Matching a target Drude plasma energy within elemental crystals

Among 9 elemental crystals, the aim is to find one whose Drude plasma energy is 9.081 eV, within 0.100 eV. Each candidate is calculated in turn with WC using SIESTA. The following values of Fermi velocity come from earlier calculations on the candidates.

| candidate | structure | mean Fermi velocity (×10⁵ m/s) |
|---|---|---|
| Sn | I4_1/amd | 12.94 |
| Li | fcc | 8.02 |
| La | fcc | 4.66 |
| Zr | fcc | 5.09 |
| Al | hcp | 14.99 |
| Ag | fcc | 14.41 |
| Y | fcc | 3.81 |
| Ti | fcc | 3.62 |
| Li | bcc | 8.47 |

Among elemental crystals, a higher Fermi velocity has mostly gone with a higher Drude plasma energy in earlier results, and the search uses this as a guide.

The calculation for Li (bcc), the first candidate, gives 6.760 eV.

That is too low, so a crystal with a higher Fermi velocity comes next: Sn, whose Fermi velocity is 12.94 ×10⁵ m/s. It gives 9.084 eV.

This is the crystal the search was looking for, found after two runs.